Calculations with MACE-MPA-0 in MACE 0.3.16 are used to find at which biaxial strain in the (0001) plane the density of Co2Pd (CdI2 type) equals 10.3 g/cm³, within 0.1 g/cm³. Calculations are available only at -3, -2, -1 and 0 %.

The first run, at 0 %, gives 9.8 g/cm³. So far the value is too low. It is known that stretching a crystal usually lowers its density, and this points to −2 % as the next setting. The calculation there gives 10.1 g/cm³. The last two runs, joined by a straight line, point to about −3.3 %. The nearest setting on offer is −3 %. It gives 10.3 g/cm³. The run at −3 % gives 10.3 g/cm³, which meets the target of 10.3 g/cm³. This ends the search after three runs.